### The minimum direct gap as a search criterion across crystals of space group I4mm

Target: a minimum direct gap of 2.4 eV, within 0.1 eV. Candidates: 9 crystals of space group I4mm. Method: rSCAN in VASP, one candidate per run. Before these calculations, all structures had been relaxed with PBE.

Below, each candidate appears with its known mean atomic mass.

| candidate | mean atomic mass (u) |
|---|---|
| ScGaInN3 | 45.3 |
| SrTi2PbO6 | 48.7 |
| BaSrTi2O6 | 41.7 |
| YGaInN3 | 52.6 |
| SrCaTi2O6 | 31.9 |
| AlGaInN3 | 42.3 |
| TaNbO5 | 50.6 |
| SrMgTi2O6 | 30.4 |
| TaVO5 | 44.6 |

This trend holds for crystals of space group I4mm in earlier results: a higher mean atomic mass mostly means a smaller minimum direct gap. It guides the next choice.

The first candidate is TaNbO5. Its minimum direct gap comes out at 1.7 eV. Since this is too low, a crystal with a lower mean atomic mass is taken next: ScGaInN3, with a mean atomic mass of 45.3 u, which gives 1.4 eV. For ScGaInN3, the value went the wrong way. The mean atomic mass alone does not decide the result. We continue. Since the value is too low, we try SrCaTi2O6. Its mean atomic mass of 31.9 u is lower. The result is 2.4 eV. This is the crystal sought. In total, three runs were made.